Runs with vdW-DF-C09 in SIESTA are used to find the shear strain between [100] and [001] at which TaAlRu2 (P4/mmm) reaches a Fermi velocity of 4.466 ×10⁵ m/s. A deviation of up to 0.010 ×10⁵ m/s is accepted. Calculations are available only at 0, +1.8, +3.6 and +5.4 %.

The first run is at 0 %. It gives 4.695 ×10⁵ m/s. A value that is too high came from the first run. That run used a setting at the end of the range. The remaining candidates all lie on one side. +3.6 % comes next. The result is 4.572 ×10⁵ m/s. By a straight line through the last two results, the target lies at about +6.7 %. Of the available settings, +5.4 % is nearest. It yields 4.471 ×10⁵ m/s. The result matches the target of 4.466 ×10⁵ m/s within the tolerance. No further run is needed.